It is to be found which of 9 crystals that contain magnesium reaches an elastic constant C11 of 72 GPa to within 5 GPa. For this, PET-MAD-S 1.6 calculations in UPET are run on one candidate at a time.

The following table lists the mean nearest-neighbour distance of the candidates, taken from earlier calculations.

```
candidate            structure  mean nearest-neighbour distance (Å)
MgZr2Ti                 P4/mmm                               3.0462
Ba2MgCl6                 P-3m1                               2.8550
Mg2Zn2HgSe5              I-4m2                               2.5204
RbMgF3        cubic perovskite                               2.1959
SrMgF4                    R-3m                               2.1825
SrMg2N2                  P-3m1                               2.2800
Mg4Hg2Te3Se3              P3m1                               2.6644
LiMgHg            half-Heusler                               2.7298
MgGeSn2N4                  I-4                               1.9950
```

In choosing candidates, use is made of earlier results for crystals that contain magnesium, in which a lower elastic constant C11 was mostly found where the mean nearest-neighbour distance was larger.

A first calculation was made for MgGeSn2N4, giving 167 GPa.

That is too high, so the next candidate should have a larger mean nearest-neighbour distance: Mg4Hg2Te3Se3, with a mean nearest-neighbour distance of 2.6644 Å. It gives 62 GPa.

From a straight line through the last two points, the target is expected at a mean nearest-neighbour distance of about 2.6006 Å. The run was made for Mg2Zn2HgSe5, whose mean nearest-neighbour distance of 2.5204 Å is closest, giving 85 GPa.

The search has been concluded without a match. On the basis of the results obtained so far and the rule used to guide the search, the wanted crystal is expected to have a mean nearest-neighbour distance between 2.5204 Å and 2.6644 Å, but none of the untried candidates falls in that range. The closest result, 62 GPa, was obtained for Mg4Hg2Te3Se3.